## A target volume per atom among crystals of space group R-3 that contain oxygen

Here are 11 crystals of space group R-3 that contain oxygen. We want one whose volume per atom comes to 10.527 Å³, within 0.200 Å³. Candidates are calculated one after another with PET-OMat-S in UPET. Before any calculation, the mean atomic mass of every candidate is at hand:

| candidate | mean atomic mass (u) |
|---|---|
| CoSnO3 | 45.13 |
| KTaO3 | 53.61 |
| ScInB2O6 | 27.74 |
| CaCrB2O6 | 20.97 |
| BaZrB2O6 | 34.62 |
| Gd2MnAlO6 | 49.24 |
| TiMnO3 | 30.16 |
| Na2PtO6 | 37.45 |
| VTlO3 | 60.66 |
| Sr2LaFeO6 | 46.60 |
| Y2MnAlO6 | 35.57 |

In earlier results for crystals of space group R-3 that contain oxygen, those with a higher mean atomic mass mostly had a larger volume per atom. This rule shapes which candidate comes next. The first calculation is for Gd2MnAlO6. It yields 11.177 Å³. The result is too high. The next pick is Sr2LaFeO6, with a lower mean atomic mass of 46.60 u. It returns 14.388 Å³. Against expectation, the result for Sr2LaFeO6 drifts away from the target. So the mean atomic mass is only part of the picture. The search carries on. To lower the result, the next crystal has a lower mean atomic mass: Y2MnAlO6, at 35.57 u. Its calculation gives 10.990 Å³. Drawing a straight line through the last two results suggests a mean atomic mass of about 34.07 u. Next is BaZrB2O6, which comes nearest with 34.62 u. It returns 13.591 Å³. With BaZrB2O6, the value went the wrong way. The mean atomic mass clearly does not tell the whole story. We continue. To bring the value down, the next choice has a lower mean atomic mass: ScInB2O6, with 27.74 u, giving 10.588 Å³. The result falls within the tolerance. This is the crystal the search set out to find.